We searched for the thickness of a film with (001) faces that brought the mean nearest-neighbour distance of Ta2ZnO6 (P4_2/mnm) to 1.85 Å, to within 0.01 Å, using PBEsol calculations in Quantum ESPRESSO 7.5. Only a fixed set of settings was available for the simulations: 4.6, 9.2, 13.7 and 18.3 Å.

At 18.3 Å, the starting point, the result was 1.93 Å. Since the first run, at one end of the settings, had landed too high, the remaining candidates all lay on one side of it. The calculation at 9.2 Å followed and returned 1.87 Å. Since the last step had not gone far enough, a run at 4.6 Å followed. It gave 1.85 Å. That settled it. The result lay within the tolerance, and three runs had been enough.